Selection from crystals that contain oxygen by minimum direct gap

Which of 9 crystals that contain oxygen has a minimum direct gap of 0.98 eV, within 0.03 eV, is examined here with WC in GPAW 26.7.0, the minimum direct gap being calculated for one candidate at a time. The geometries used here had been obtained beforehand by relaxation with HSE06.

The following table gives the mean atomic mass of every candidate, which is known in advance.

| candidate | mean atomic mass (u) |
|---|---|
| Rb2K2Br2O (I4/mmm) | 61 |
| GaCuO2 (R-3m) | 41 |
| Zr2HfTiO8 (Cmm2) | 45 |
| TiZnO3 (I4/mcm) | 32 |
| SrCu2O2 (I4_1/amd) | 49 |
| LuSiO (R-3m) | 73 |
| ZnSnO3 (R3c) | 46 |
| InAgO2 (P6_3/mmc) | 64 |
| CaPb2O5 (C2/c) | 67 |

For crystals that contain oxygen, it is known from earlier results that the minimum direct gap is mostly smaller where the mean atomic mass is higher. This relation served as a guide in the search.

The first crystal examined is GaCuO2, and its minimum direct gap is 1.66 eV. The value is too high, and Rb2K2Br2O, having a higher mean atomic mass of 61 u, is therefore examined. It gives 1.06 eV. Linear estimation based on the previous two results points to a mean atomic mass of about 64 u. Accordingly, InAgO2, with 64 u, is calculated next, giving 0.98 eV. The target of 0.98 eV is reached within the tolerance, and the search was completed after three runs with this crystal.